Among 13 crystals of four elements, one with a formation energy of -2.038 eV/atom, within 0.090 eV/atom, is sought. Calculations use rSCAN in GPAW, one candidate per run.

Mean nearest-neighbour distance for each candidate, from earlier calculations:

| candidate | mean nearest-neighbour distance (Å) |
|---|---|
| ScGaCu2O4 (P-3m1) | 1.896 |
| GaBSbP (P3m1) | 2.157 |
| ScAlCu2O4 (P-3m1) | 1.890 |
| AlInCu2O4 (P-3m1) | 1.904 |
| InBSbP (P3m1) | 2.206 |
| NaAgIBr (R3m) | 2.976 |
| NaLiZn3Te4 (P-43m) | 2.700 |
| BaZrAl2O6 (I-42m) | 2.020 |
| Li6AsClO5 (F-43m) | 1.931 |
| Mg2Cu2AsP (P-6m2) | 2.497 |
| ZnAl2SiAs4 (I-42m) | 2.401 |
| Li2CuHgSb2 (P3m1) | 2.726 |
| TiTaAlW (P4mm) | 2.758 |

The choice of candidate follows a trend seen in earlier results for crystals of four elements. There, a larger mean nearest-neighbour distance mostly comes with a higher formation energy. The search starts with NaAgIBr, which gives -1.079 eV/atom. Since the value exceeds the target, NaLiZn3Te4 is chosen next for its smaller mean nearest-neighbour distance of 2.700 Å. Result: -0.645 eV/atom. The result for NaLiZn3Te4 moved away from the target, contrary to the rule of thumb. The mean nearest-neighbour distance is therefore not the only factor. The search continues. To bring the value down, a crystal with a smaller mean nearest-neighbour distance is taken: GaBSbP, at 2.157 Å. Its result is -0.092 eV/atom. Contrary to expectation, the result for GaBSbP moved away from the target. This shows that the mean nearest-neighbour distance does not account for everything. The search continues from here. To bring the value down, a crystal with a smaller mean nearest-neighbour distance is taken: ScAlCu2O4, at 1.890 Å. Its result is -2.363 eV/atom. By a linear estimate from the last two results, the target lies at a mean nearest-neighbour distance near 1.928 Å. Li6AsClO5, at 1.931 Å, is the closest remaining candidate and gives -2.007 eV/atom. The target of -2.038 eV/atom is met by this crystal, and the search stops here.